At what biaxial strain in the (100) plane does NiRu2 (P4/nmm) arrive at a strain normal to the plane of -1.11 %, give or take 0.10 %? The search below answers this with r2SCAN calculations in VASP. Runs are available at -2, -1, +1 and +2 % and at no other settings.

At +1 %, the opening run comes out at -0.60 %.

So far the result is too high. Physics offers a guide here: a crystal that is stretched in a plane usually gets thinner across it. Following that hint, the next run uses +2 % and yields -1.14 %. This result is close enough to the target of -1.11 %, and the search stops.